The strain along [1-100] under uniaxial stress at which Nb4AlC3 (P6_3/mmc) reaches a given uniaxial stress

At which strain along [1-100] under uniaxial stress does the uniaxial stress of Nb4AlC3 (P6_3/mmc) reach -2.7 GPa, within 0.6 GPa? Calculations with PBEsol in VASP 6.6.1 answer this. Calculations are available only at the following settings: -1.5, -0.75, +0.75 and +1.5 %.

Starting at +0.75 %, we find 2.8 GPa.

It helps here to recall that more stretching needs more tensile stress. The value obtained so far is too high, so the next run uses -0.75 %, on the side this indicates, and yields -2.9 GPa.

With this result inside the tolerance, the search is complete. It took two runs.